# Biaxial strain in the (001) plane as a means of setting the volume per atom of Sr2TiNbO6 (P4/mmm)

The question taken up next concerns Sr2TiNbO6 (P4/mmm): which biaxial strain in the (001) plane gives it a volume per atom of 12.11 Å³, to within 0.06 Å³? It is settled by calculations with PBEsol in the unnamed code. Calculations are available at -3, -1.5, 0, +1.5 and +3 % and at no other settings.

Starting at 0 % gives a value of 12.40 Å³. The value so far is too high. Since stretching a crystal usually gives it more volume, the next setting is -1.5 %, which gives 12.12 Å³. With this result inside the tolerance, the search stops here, having taken two runs.